Goal: find the pressure at which the mean nearest-neighbour distance of HgPb2Se3 (P-3m1) reaches 2.9604 Å, within 0.0050 Å. Calculations with PBE in VASP 6.6.1 are used to answer this. Runs can be done at 0, 1.5, 3 and 6 GPa only.

A first run is made at 0 GPa and gives 3.0173 Å.

With the value too high and the fact that pressure usually brings the atoms closer together, 3 GPa is the next setting to run. It yields 2.9636 Å. This meets the tolerance. Search finished.